### A wanted band gap for Si6SnC7 (R3m): finding the right biaxial strain in the (0001) plane

In this example, the biaxial strain in the (0001) plane is sought at which the band gap of Si6SnC7 (R3m) reaches 0.27 eV, within 0.03 eV. The question is answered by calculations with PBEsol in VASP. For this question, the settings at which runs can be carried out are -2, -1, 0, +1 and +2 %, and no others.

The search is started at −1 %, where 0.41 eV is obtained.

So far the value is too high. One run is not enough to show which way to go, so the calculation is repeated at 0 %, giving 0.55 eV.

The next setting is found with a straight line through the last two runs, which meets the target at about −2.0 %. At −2 %, the nearest setting available, a value of 0.27 eV is obtained.

The target is therefore met within the tolerance, and the search ends here after three runs.